Candidate by candidate, PBE calculations in the unnamed code test 14 crystals with the cubic perovskite structure for a volume per atom within 1.00 Å³ of 44.96 Å³.

Below, each candidate appears with its known mean atomic mass.

```
candidate  mean atomic mass (u)
GaTlSe3                     102
NaRuS3                       44
GaPtSe3                     100
CaMgSc3                      40
RbGeF3                       43
PdPtS3                       80
KSrBr3                       73
CrCdB3                       39
RhPbCl3                      83
MgPtS3                       63
RbHgI3                      133
SnAsTe3                     115
YGaS3                        51
MoPbH3                       61
```

Earlier results for crystals with the cubic perovskite structure show that those with a higher mean atomic mass mostly have a larger volume per atom as well. This trend guides the choice of candidates.

We begin with MgPtS3, which gives 21.51 Å³. To raise the value, we try SnAsTe3, with a mean atomic mass of 115 u, which is higher. It returns 36.25 Å³. That is too low, so we pick a crystal with a higher mean atomic mass: RbHgI3, with 133 u. It gives 44.34 Å³. With that, the search finds its crystal and ends.